Finding the right minimum direct gap among crystals of three elements

The goal was to find, among 11 crystals of three elements, a crystal with a minimum direct gap of 5.0 eV, give or take 0.2 eV. Candidates were calculated one by one with r2SCAN0+D4 in the unnamed code. Before these calculations, the crystal structures had been relaxed with PBE. The known mean atomic mass of the candidates is shown in the following table.

<table>
<tr><th>candidate</th><th>mean atomic mass (u)</th></tr>
<tr><td>ZnCd3O4 (C2/m)</td><td>58</td></tr>
<tr><td>In2SbP (P-4m2)</td><td>96</td></tr>
<tr><td>Ga5As2P3 (R3m)</td><td>59</td></tr>
<tr><td>Cd3SeS2 (P3m1)</td><td>80</td></tr>
<tr><td>Zn3SeS2 (P3m1)</td><td>57</td></tr>
<tr><td>In2AsP (P-4m2)</td><td>84</td></tr>
<tr><td>In5As2P3 (R3m)</td><td>82</td></tr>
<tr><td>Al5As2P3 (R3m)</td><td>38</td></tr>
<tr><td>Li2ClF (P3m1)</td><td>17</td></tr>
<tr><td>Hg3SeS2 (P3m1)</td><td>124</td></tr>
<tr><td>Mg3SeS2 (P3m1)</td><td>36</td></tr>
</table>

For crystals of three elements, earlier results suggested that a higher mean atomic mass usually meant a smaller minimum direct gap, so the search followed that lead.

1. The calculation for Cd3SeS2, the first candidate, gave 2.4 eV.
2. Since the value was below the target, Al5As2P3 was tried next, with a lower mean atomic mass of 38 u. The result was 4.0 eV.
3. Too low, and the search moved to a lower mean atomic mass, choosing Li2ClF (17 u), which gave 7.7 eV.
4. Fitting a straight line to the two latest results gave a mean atomic mass of about 32 u. The nearest remaining candidate, Mg3SeS2 with 36 u, yielded 4.6 eV.

That was where the search stopped. Both the earlier results and the guiding rule pointed to a mean atomic mass between 17 u and 36 u, but none of the remaining candidates sat in that window. Mg3SeS2 had come closest, at 4.6 eV.